Si2CO6 (C222): finding the pressure for a given band gap

Question: at which pressure does the band gap of Si2CO6 (C222) reach 6.548 eV, within 0.008 eV? Calculations with r2SCAN+rVV10 in VASP 6.6.1 answer it. Before these calculations, the structures were relaxed with PBEsol. The set of possible settings is fixed. It consists of 0, 2.5, 5 and 7.5 GPa.

The first run is at 0 GPa. It gives 6.477 eV.

A value that is too low at an end setting leaves one direction open. The search takes that direction. 2.5 GPa gives 6.532 eV.

Right direction, too short a step. So 5 GPa is next. Result: 6.573 eV.

The search ends without a match. The target 6.548 eV falls between the results for 2.5 GPa and 5 GPa, two neighbouring settings. Neither lies within the tolerance. 2.5 GPa comes closest, at 6.532 eV. Linear interpolation puts the target near 3.5 GPa.